The aim is a change in volume per atom of −0.6 % (tolerance 0.1 %) for TiIr3 (Cu3Au type), to be reached by adjusting the pressure. All runs are carried out with VASP 6.6.1 at the MS-B86bl level. Calculations are available only at the settings 2, 4, 6 and 8 GPa.

A first calculation is made at 8 GPa, with the result −2.3 %. The first run was made at an extreme of the available settings, and the value obtained was too low. Only the settings on one side therefore remain, and 6 GPa is taken next. It gives −1.7 %.

A linear estimate from the last two results places the target near 2.3 GPa. The closest setting available is 2 GPa, which yields −0.6 %. The target of −0.6 % is thus reached within the tolerance, and the search ends here.